For Cd2AsCl (R3m), the biaxial strain in the (0001) plane is adjusted until the density comes to 4.972 g/cm³, within 0.005 g/cm³. The density is calculated with WC in SIESTA. Runs are available only at 0, +0.8, +1.6 and +2.4 %.

The first run, at 0 %, gives 5.001 g/cm³. So far the result is too high. Because stretching a crystal usually lowers its density, the search moved to +1.6 %. That run gave 4.943 g/cm³. A straight line through the last two results meets the target near +0.80 %. The run at +0.8 % gives 4.974 g/cm³. The search finished after three runs. The last result is within the tolerance.